At what biaxial strain in the (100) plane does WMoTe4 (Cm) have a volume per atom of 26.1 Å³, within 0.1 Å³? This is determined by calculation, using rev-vdW-DF2 in Quantum ESPRESSO. Runs are limited to -1, 0, +1 and +2 %, and no intermediate settings are available.

Starting at 0 %, the value obtained is 25.8 Å³.

The result stands too low, and stretching a crystal usually gives it more volume. On that basis +1 % is chosen next and gives 26.1 Å³.

This meets the target of 26.1 Å³ within tolerance. The search is complete after two runs.